## Locating the strain along [11-20] under uniaxial stress at which AlInP2 (R3m) attains a target mean nearest-neighbour distance

The target is a mean nearest-neighbour distance of 2.4285 Å ± 0.0002 Å for AlInP2 (R3m). The strain along [11-20] under uniaxial stress is varied and each setting is evaluated with r2SCAN in the unnamed code. Calculations are available only at the following settings: -2.4, -1.2, 0, +1.2 and +2.4 %.

The search starts at 0 %, giving 2.4272 Å. The current value is too low. Since stretching a crystal usually moves its atoms apart, the next run uses +1.2 % and gives 2.4280 Å. The linear estimate is +2.0 %. The nearest setting, +2.4 %, is calculated next and gives 2.4286 Å. With this result inside the tolerance, the search concludes after three runs.

For reference, the full set of runs is tabulated below in order of execution.

| strain (%) | mean nearest-neighbour distance (Å) |
|---|---|
| 0 | 2.4272 |
| 1.2 | 2.4280 |
| 2.4 | 2.4286 |